We seek the shear strain between [001] and [110] at which NaNbO3 (P4mm) has a band gap of 3.34 eV, to within 0.01 eV, and determine it with HSE06 calculations in VASP 6.6.1. We are restricted to the settings 0, +1.8, +3.6 and +5.4 %, since these are the only ones for which calculations can be run.

The first run, at +3.6 %, gives 3.38 eV. Too high, then. To learn which way the value moves, a second run is made at 0 %, yielding 3.14 eV. With the target between the values at 0 % and +3.6 %, the next step is +1.8 %, lying between these two. It yields 3.31 eV. Neither +1.8 % nor +3.6 % gives a result within the tolerance, although the target of 3.34 eV lies between them and they are neighbours among the available settings. Of the two, +1.8 % is closer, at 3.31 eV. Drawing a straight line between the two results, one reaches the target at about +2.6 %.